At what biaxial strain in the (110) plane would the volume per atom of AgPt3 (Cu3Au type) reach 16.056 Å³, within 0.010 Å³? Calculations with PET-OMat-S in UPET were used to find out. Only a fixed set of settings was available for the simulations: 0, +0.5, +1 and +1.5 %.

Starting at 0 %, the calculation returned 15.980 Å³. The value so far was too low. Since stretching a crystal usually gives it more volume, the next run used +0.5 %, which gave 16.059 Å³. This result fell within the tolerance, so no further runs were needed. In all, the search took two runs.